The question was which of 13 crystals that contain oxygen came to a minimum direct gap of 2.3 eV, within 0.1 eV. Candidates were calculated one after the other with HSE06+D3(BJ) in the unnamed code. Geometry: relaxed with PBEsol prior to the calculations recorded here. The mean atomic mass of each candidate was already known:

| candidate | mean atomic mass (u) |
|---|---|
| YScO3 (R-3c) | 36 |
| SnSiO4 (F-43m) | 35 |
| ZrTiO4 (Pmn2_1) | 34 |
| Sr2TiSnO6 (Fm-3m) | 44 |
| BiVO4 (P4/nbm) | 54 |
| LiNbO3 (R-3c) | 30 |
| Al2O3 (R3m) | 20 |
| Ag2O (Pn-3m) | 77 |
| TaNbO5 (Pm) | 51 |
| TiSnO4 (Cmmm) | 38 |
| SrTaNO2 (Pmc2_1) | 63 |
| Ba2TiSnO6 (Amm2) | 54 |
| Al2O3 (R-3) | 20 |

Among crystals that contain oxygen, a higher mean atomic mass had mostly gone with a smaller minimum direct gap in earlier results. The search was steered by this. A first calculation on LiNbO3 gave a minimum direct gap of 4.1 eV. Since the value was too high, the next candidate needed a higher mean atomic mass. Sr2TiSnO6, at 44 u, was run and gave 4.9 eV. Against the rule of thumb, the value for Sr2TiSnO6 moved further from the target. So the mean atomic mass was not the only factor, and the search continued. Result too high. Moved to a higher mean atomic mass with SrTaNO2 (63 u): 2.2 eV. That matched the target of 2.3 eV within the tolerance, and the search among crystals stopped here.